We ask which of 11 crystals of space group F-43m has a band gap of 1.72 eV, within 0.10 eV. The band gap is calculated with PBE in VASP 6.6.1, one candidate at a time.

Each candidate's mean nearest-neighbour distance is known from earlier calculations. These values are shown below.

| candidate | mean nearest-neighbour distance (Å) |
|---|---|
| K2MgSnO4 | 2.355 |
| BaLiLuTeO6 | 2.119 |
| Li2CuGe | 2.586 |
| SiSnS4 | 2.182 |
| BaCaYPO6 | 2.011 |
| Li5V4O8 | 1.978 |
| YCu4Au | 2.661 |
| HfSnO4 | 1.937 |
| TiNiCu2 | 2.547 |
| BaSrHfSnO6 | 2.247 |
| LaZrAlPbO6 | 2.111 |

Among crystals of space group F-43m, a larger mean nearest-neighbour distance has mostly gone together with a smaller band gap in earlier results, and the search makes use of this.

We begin with BaSrHfSnO6, for which the calculation gives 3.74 eV. Since the value is too high, we move to a crystal with a larger mean nearest-neighbour distance, namely TiNiCu2 at 2.547 Å. Its result is 0.00 eV. Drawing a straight line through the two most recent results, the target corresponds to a mean nearest-neighbour distance of roughly 2.409 Å. Of the candidates left, K2MgSnO4 (2.355 Å) is nearest, and its result is 1.77 eV. That crystal meets the target within the tolerance, so the search concludes here, having taken three runs.